WMoTe4 (single layer): setting the formation energy by way of the share of Te replaced by S

For WMoTe4 (single layer), where does the formation energy hit -0.162 eV/atom, to within 0.030 eV/atom, as we vary the share of Te replaced by S? We find out with PBE in VASP 6.6.1. We're limited here, because the only settings available for a run are 0, 25, 50, 75 and 100 %.

The first run is at 25 %, and it comes out at -0.317 eV/atom. That's below the target. Since one run can't tell us the direction, we add a run at 50 %, which gives -0.500 eV/atom. Drawing a straight line through the last two points puts the target near 4 %, so we go to 0 %, the closest available setting, and get -0.175 eV/atom. So we have hit the target of -0.162 eV/atom within the tolerance, and it took three runs in total.